# Finding the biaxial strain in the (110) plane that gives LiCdPO4 (I-4) a chosen in-plane stress

The task is to find the biaxial strain in the (110) plane at which the in-plane stress of LiCdPO4 (I-4) reaches -0.700 GPa, within 0.100 GPa. Calculations with PBE in VASP answer it. Only -1.6, -0.8, +0.8 and +1.6 % can be used. Other settings are not available for runs.

The first run is at +0.8 %. It gives 0.651 GPa.

So far the result is too high. Since more stretching needs more tensile stress, the search moves to -0.8 %. That run gives -0.656 GPa.

This is within the tolerance. The search ends.